### Screening crystals of space group R3m for a target effective hole mass

The question is which of 8 crystals of space group R3m has an effective hole mass of 2.4 mₑ, within 0.1 mₑ. The effective hole mass is calculated for one candidate at a time, with r2SCAN+D3(BJ)-ATM in the unnamed code. The following table lists the band gap of the candidates. Each value is taken from earlier calculations.

```
candidate    band gap (eV)
K2BrClO6              4.78
KClO3                 5.47
YSc2In2N5             1.59
K4CdAsP               1.11
Al2GaIn2P5            1.54
Al2GaIn2N5            1.10
MoTeSe                0.86
Al2GaIn2As5           0.68
```

Earlier results for crystals of space group R3m help here. In them, band gap and effective hole mass mostly increase together. The choice of candidate follows from this. Al2GaIn2As5 is the first candidate. It gives an effective hole mass of 0.2 mₑ. Since the result is too low, the next candidate has a larger band gap. It is KClO3, whose band gap is 5.47 eV. The calculation gives 2.4 mₑ. The result lies within the tolerance. So this is the crystal sought.